## Searching crystals that contain tin for a target effective electron mass

The aim is to find, among 10 crystals that contain tin, one whose effective electron mass is 0.53 mₑ to within 0.03 mₑ. Each candidate is calculated in turn with PBEsol, using the unnamed plane-wave code.

The table below lists the band gap for each candidate, taken from earlier calculations.

```
candidate                  band gap (eV)
Sn4SeS7 (R3m)                      0.850
SnSiO4 (C2/m)                      2.696
Al2SnO4 (Ama2)                     3.525
Si2Ge3SnN8 (C2)                    1.897
HfSnO3 (cubic perovskite)          1.694
Si6GeSnO16 (C2)                    3.951
Hf3SnO8 (Amm2)                     2.961
SnPI (Cm)                          0.408
ZnSnO3 (C2/m)                      0.796
MgCdSn2P4 (I-4)                    0.853
```

Earlier results for crystals that contain tin show that those with a larger band gap mostly have a larger effective electron mass, which helps choose where to look next.

First up is Sn4SeS7, with an effective electron mass of 0.39 mₑ. That is too low, so a crystal with a larger band gap is next: HfSnO3, whose band gap is 1.694 eV. It gives 0.24 mₑ. With HfSnO3, the result went the wrong way despite the rule of thumb. The band gap is not the whole story, but we continue. To raise the result, we chose Hf3SnO8, whose band gap is larger (2.961 eV). This gives 0.52 mₑ. This is the crystal we were looking for, so the search stops here.